Calculations with PBE in GPAW 26.7.0 are used to determine the share of Cl replaced by I at which Cs2SnPbCl6 (P4/mmm) reaches a density of 4.027 g/cm³, allowing a deviation of 0.040 g/cm³. Calculations are available only at 0, 16.7, 50, 83.3 and 100 %, so the answer can be given only in terms of these settings.

The first setting tried is 0 %, which gives 3.644 g/cm³. With the first run at one end of the range producing a value that was too low, only settings lying on one side were left to examine. Of these, 16.7 % came next, and the result was 3.771 g/cm³.

A straight line through the last two runs reaches the target at about 50 %. The nearest available setting is 50 %, which gives 4.044 g/cm³. This lies within the tolerance of the target, and the search therefore ends here.